Target: Debye temperature of PbSe (rock salt) equal to 215 K, within 1 K. The share of Se replaced by S needed is found from PBEsol calculations in GPAW 26.7.0. The available settings are limited to 0, 50, 75 and 100 %.

The search begins at 100 %, which gives 228 K.

50 % was chosen next, because the first run, made at one end of the range, had given a value that was too high and left settings on only one side. It gave 215 K. This is within the tolerance, and the search ends.